**Finding the pressure that gives LaAlGe (I4_1md) a chosen lattice parameter c**

We want the lattice parameter c of LaAlGe (I4_1md) to come to 14.831 Å, give or take 0.004 Å, by changing the pressure. Each run is a calculation with PET-OMat-S in UPET. Only the following settings are available for runs: 0, 0.5, 1 and 1.5 GPa.

A first calculation at 0 GPa yields 14.910 Å. Our current result is too high. We know that pressure usually shortens the lattice parameters, and this tells us to move to 1 GPa. There the value is 14.854 Å. A straight line through the last two runs reaches the target at about 1.41 GPa. The nearest available setting is 1.5 GPa, which gives 14.829 Å. We have reached the target of 14.831 Å within the tolerance, which ends the search.